## Searching crystals that contain molybdenum for a chosen mean nearest-neighbour distance

Using PBEsol in VASP 6.6.1, we calculate the mean nearest-neighbour distance of 14 crystals that contain molybdenum one at a time until one reaches 2.73 Å, within 0.03 Å.

For every candidate, the mean atomic mass is known in advance and is given in the following table.

```
candidate          mean atomic mass (u)
WMoSi2C4 (P3m1)                      48
AgMo2BiO8 (I-4)                      53
VMoN (I4_1md)                        54
Pt2Ir2WMo3 (Pmm2)                   156
Ba3TiMoO8 (R3m)                      53
Ta3Mo5 (Pmmm)                       128
MnMoO4 (Cmmm)                        36
HfMo2C3 (P-3m1)                      68
TaWMo2C4 (P-6m2)                     76
HfMoAs2O2 (C2/m)                     76
V3MoO8 (Immm)                        31
Ti3MoN2 (Imm2)                       45
NaLiMo2O4 (C2/m)                     36
CrMoO6 (Pmc2_1)                      30
```

For crystals that contain molybdenum, earlier results indicate that the mean nearest-neighbour distance is mostly larger where the mean atomic mass is higher. This relation helps in choosing which candidate to try.

The search starts with Ti3MoN2, whose mean nearest-neighbour distance is found to be 2.01 Å. Since the value is too low, we move to a crystal with a higher mean atomic mass, namely Ta3Mo5 at 128 u. Its result is 2.73 Å. At 2.73 Å, Ta3Mo5 satisfies the target, so the search stops here.